Tuning the mean nearest-neighbour distance of FeSi (CsCl type) by thickness of a film with (110) faces

At which thickness of a film with (110) faces does the mean nearest-neighbour distance of FeSi (CsCl type) come to 2.3260 Å? The answer is found by calculations with r2SCAN in the unnamed plane-wave code. A deviation of up to 0.0006 Å is accepted. Calculations are restricted to the settings 5.8, 9.7, 13.5 and 17.4 Å.

At 13.5 Å, the first run gives 2.3276 Å. The result lies above the target. The direction of change is not yet known. The next run, at 5.8 Å, gives 2.3450 Å. The last step went in the wrong direction. The next run is at 17.4 Å, on the other side. It gives 2.3261 Å. The result is close enough to the target. The search finishes after three runs.